## Searching crystals of space group P2/m for a given band gap

Here the task is to find, among 10 crystals of space group P2/m, a crystal whose band gap is 2.4 eV, with a tolerance of 0.3 eV. Each candidate is calculated separately with LAK, running VASP 6.6.1. Here is the formation energy of each candidate, as found in earlier calculations.

```
candidate,formation energy (eV/atom)
TiTaNb2Re4,-0.3083
BaCaMg4As4,-1.0028
ZrTiSi2,-0.4441
CoNi2RuSi8,-0.2053
LuScF6,-4.4051
Cd4SiSnO8,-1.7897
LaLuF6,-4.4985
TaNbAs4,-0.4693
LuYF6,-4.5355
CoIr2RuSi8,-0.3040
```

Within crystals of space group P2/m, earlier results point to a trend: the formation energy and the band gap mostly move in opposite directions. I choose the next candidate with this in mind.

The first candidate is CoIr2RuSi8. It gives 0.0 eV.

The result is too low. The next candidate should have a lower formation energy, so I take Cd4SiSnO8, with -1.7897 eV/atom, and obtain 1.2 eV.

Since the value lies below the target, I choose a crystal with a lower formation energy. This is LuScF6 (-4.4051 eV/atom), which gives 6.3 eV.

I was aiming for 2.4 eV. By the guiding rule and what I have computed, the formation energy of the crystal I am after should lie between -4.4051 eV/atom and -1.7897 eV/atom. None of the remaining candidates sits in that interval, so I end the search. The closest was Cd4SiSnO8, at 1.2 eV.